We want to find, among 11 crystals of four elements, a crystal whose maximum zone-centre phonon frequency without LO shift is 347 cm⁻¹, allowing 20 cm⁻¹. The maximum zone-centre phonon frequency without LO shift is calculated for one candidate after another with PBEsol in the unnamed plane-wave code. Before choosing, we list the bulk modulus of each candidate, which earlier calculations have already provided.

| candidate | bulk modulus (GPa) |
|---|---|
| ZrHfNb2N4 (P-6m2) | 302 |
| Ca2SiGeO6 (Fm-3m) | 211 |
| HfPtRuSi2 (I-4m2) | 214 |
| Zn5HgTe3Se3 (P3m1) | 53 |
| GaIn5SbP5 (Pmm2) | 63 |
| K2TaBiO6 (Fm-3m) | 152 |
| Cs3K2AgSb2 (R-3m) | 15 |
| TiRuWC (P-6m2) | 278 |
| Zr3Al3Cu2Rh (P-62m) | 141 |
| CdPb2SeS2 (P-3m1) | 65 |
| MgZnCd2Se4 (Amm2) | 53 |

Among crystals of four elements, a higher bulk modulus has mostly gone with a higher maximum zone-centre phonon frequency without LO shift in earlier results. We use this to decide which candidate to try. For Zn5HgTe3Se3, the first candidate, the maximum zone-centre phonon frequency without LO shift is 231 cm⁻¹. The result falls short of the target. Next comes CdPb2SeS2, with a higher bulk modulus of 65 GPa, and it gives 238 cm⁻¹. That is too low, so we turn to a crystal with a higher bulk modulus: K2TaBiO6, whose bulk modulus is 152 GPa. It gives 823 cm⁻¹. Too high. The next candidate, Zr3Al3Cu2Rh, has a lower bulk modulus of 141 GPa and gives 359 cm⁻¹. This is the crystal we were looking for, and the search ends here.